This section identifies a crystal among 11 crystals of space group Cm whose bulk modulus equals 64 GPa within 5 GPa. Each candidate is calculated in turn with MACE-MPA-0 in MACE. The table below gives the volume per atom of every candidate from earlier calculations.

| candidate | volume per atom (Å³) |
|---|---|
| Si8GeSn2Pb | 24.4 |
| Ni3Pd2Ir3Si8 | 13.7 |
| Co2Ni3Cu | 11.1 |
| ZrSi3Ge2C2 | 15.0 |
| Mg2CdCu3O6 | 12.6 |
| GePb3C2 | 22.7 |
| ZrHf2Ti3N6 | 10.9 |
| Al2Ga2InP5 | 21.9 |
| Mg6Al3GaO12 | 11.1 |
| GaIn2AsP2 | 25.6 |
| Ga3Sn | 22.9 |

The choice of candidates follows a trend seen in earlier results for crystals of space group Cm. In these, a larger volume per atom usually comes with a lower bulk modulus.

Our first calculation, for ZrSi3Ge2C2, gives 99 GPa.

To bring the value down, we move to Al2Ga2InP5, which has a larger volume per atom (21.9 Å³). Its result is 85 GPa.

A larger volume per atom should lower the result, so we calculate Si8GeSn2Pb, with 24.4 Å³, and find 68 GPa.

With this result inside the tolerance, the search identifies this crystal and concludes after three runs.